For ScTaGe2Pb2 (C2), the biaxial strain in the (100) plane is sought at which the density equals 10.137 g/cm³, with a tolerance of 0.030 g/cm³. The values are obtained from calculations with PBE in GPAW. Results can be obtained at 0, +1.5, +3 and +4.5 %, and at no other settings.

The search begins at 0 %, where the result is 10.335 g/cm³. The result so far is too high. The relation that stretching a crystal usually lowers its density determines the side on which the search continues, and the calculation at +3 % yields 9.937 g/cm³. A straight line through the last two runs reaches the target at about +1.5 %. The nearest available setting is +1.5 %, which gives 10.129 g/cm³. The target is thereby reached within the tolerance, and the search closes after three runs.